**Tuning the volume per atom of ZnCdSe2 (P3m1) by changing the biaxial strain in the (0001) plane**

Suppose we need the volume per atom of ZnCdSe2 (P3m1) to be 25.6 Å³, to within 0.1 Å³. At which biaxial strain in the (0001) plane does that happen? Calculations with PBEsol in VASP 6.6.1 can tell us. For this question, the allowed settings are -0.5, 0, +0.5 and +1 %. A run at any other setting is not possible.

To begin, a run at 0 % yields 25.2 Å³. So far the value is too low. Since stretching a crystal usually gives it more volume, the next setting should lie on the side this points to, so we try +0.5 %. It gives 25.4 Å³. Next, we draw a straight line through the last two points. It meets the target near +1.00 %, so we run at +1 %, the closest setting, and get 25.6 Å³. That is within the tolerance of the target, so the search is finished.

For reference, here are all the runs from this walkthrough, listed in the order they were carried out.

```
strain (%),volume per atom (Å³)
0,25.2
0.5,25.4
1,25.6
```